**Finding the biaxial strain in the (0001) plane at which Mo2TeSe2S (P3m1) reaches a target strain normal to the plane**

To answer at which biaxial strain in the (0001) plane the strain normal to the plane of Mo2TeSe2S (P3m1) reaches 0.30 % within 0.06 %, runs with PBE+D3(BJ) in VASP are carried out. Within this work, runs are possible at -1.5, -0.75, +0.75 and +1.5 % and at no other settings.

Starting at +1.5 %, the calculation gives -0.59 %. It is known that a crystal that is stretched in a plane usually gets thinner across it. With the present value too low, the next run therefore uses +0.75 %, which yields -0.26 %.

The last two runs, joined by a straight line, place the target at about -0.52 %. At -0.75 %, the nearest setting to that, the result is 0.30 %. Here the tolerance is met, and the search stops after three runs in total.

The table below lists all runs described above, in the order in which they were carried out.

```
strain (%),normal strain (%)
1.5,-0.59
0.75,-0.26
-0.75,0.30
```